To identify which of 13 crystals that contain selenium has a Debye temperature of 214 K within 6 K, we calculate the candidates one at a time with r2SCAN in the unnamed plane-wave code. We list the known mean atomic mass of all candidates below.

```
candidate           mean atomic mass (u)
Hg4Se3S (Cm)                       133.9
Mg6Te5Se (C2/m)                     71.9
CdHg2Se3 (P3m1)                    125.1
PdSe2 (Pa-3)                        88.1
GeSe (R3m)                          75.8
NaSbSe2 (R-3m)                      75.7
Li2In4Bi2Se3S (C2)                  96.7
YSe (rock salt)                     83.9
Al2Se3 (Immm)                       58.2
LiIn2BiSeS (Imm2)                   92.8
Cd4SeS3 (P3m1)                      78.1
MgCd3Se2S2 (P3m1)                   72.9
GaInSe3 (R32)                       84.3
```

The choice follows a trend from earlier results for crystals that contain selenium: those with a higher mean atomic mass mostly show a lower Debye temperature.

The first candidate, Hg4Se3S, gives 144 K.

Being below the target, this points to a crystal with a lower mean atomic mass, and Li2In4Bi2Se3S, at 96.7 u, yields 182 K.

The last two results place the target at a mean atomic mass of about 65.4 u on a straight line. Nearest among the remaining crystals is Mg6Te5Se (71.9 u), which gave 307 K.

A linear estimate from the last two points suggests a mean atomic mass near 90.4 u. The closest remaining candidate is PdSe2, at 88.1 u, giving 182 K.

The straight line through the last two results meets the target at a mean atomic mass of about 84.0 u, so YSe, with 83.9 u, comes next. It gives 285 K.

This is too high, so we turn to a crystal with a higher mean atomic mass: GaInSe3, with 84.3 u, gives 215 K.

This crystal is the one sought, and the search ends.